Suppose a formation energy of −0.726 eV/atom is required, within 0.040 eV/atom. Which of 14 crystals that contain copper provides it? We calculate candidates one at a time, using VASP with PBE.

For every candidate, the mean atomic mass is known in advance:

| candidate | structure | mean atomic mass (u) |
|---|---|---|
| Li2TiCu2S4 | Cm | 35 |
| Cu2SbBr | R-3m | 82 |
| Cu4AgAs3S4 | Pm | 60 |
| ZnCdCu2O4 | Cm | 46 |
| ZnNi2Cu | Heusler | 62 |
| CuBiO3 | R-3c | 64 |
| Al2Cu3Ag3 | R-3m | 71 |
| ScGa3Cu4O8 | P-3m1 | 40 |
| Mn3Cu3Sn2 | P-6m2 | 74 |
| La2InCu2 | P4/mbm | 104 |
| Al5Cu4Au | C2/m | 59 |
| CuGe3Te4 | Cmmm | 99 |
| Ni2CuS4 | spinel | 44 |
| MgCuPBr | Pmm2 | 50 |

Among crystals that contain copper, earlier results show that the formation energy is mostly higher where the mean atomic mass is higher. This rule guides the search.

For La2InCu2, the first candidate, the result is −0.350 eV/atom.

Too high, then. Next is Cu2SbBr, whose mean atomic mass of 82 u is lower, and it yields −0.004 eV/atom.

For Cu2SbBr, the outcome runs against the tendency, so mean atomic mass does not account for everything. The search goes on. To bring the value down, MgCuPBr is calculated (mean atomic mass 50 u, lower): −0.440 eV/atom.

To bring the result down, the search picks a crystal with a lower mean atomic mass: Li2TiCu2S4 (35 u). It gives −0.973 eV/atom.

Too low, then. Next is ZnCdCu2O4, whose mean atomic mass of 46 u is higher, and it yields −0.751 eV/atom.

With this crystal the search ends after five runs.